## Finding the biaxial strain in the (11-20) plane that gives CdS (wurtzite) a chosen volume per atom

The task is to find the biaxial strain in the (11-20) plane at which CdS (wurtzite) has a volume per atom of 24.94 Å³, within 0.04 Å³, using Stillinger-Weber in LAMMPS 22 Jul 2025. Calculations are available only at 0, +0.5, +1 and +1.5 %.

A first run at 0 % yields 24.83 Å³.

So far the result is too low, and stretching a crystal usually gives it more volume. The search therefore continues with +1 %, giving 25.20 Å³.

Through the last two results, a straight line meets the target at about +0.30 %, so the next run is at +0.5 %. It gives 25.01 Å³.

Between 0 % and +0.5 % no further setting exists, although the target of 24.94 Å³ falls between their results. Neither is close enough. +0.5 % comes closest, at 25.01 Å³, and a straight line through both results reaches the target at roughly +0.31 %.

The complete set of runs, in chronological order, is given in the table.

| strain (%) | volume per atom (Å³) |
|---|---|
| 0 | 24.83 |
| 1 | 25.20 |
| 0.5 | 25.01 |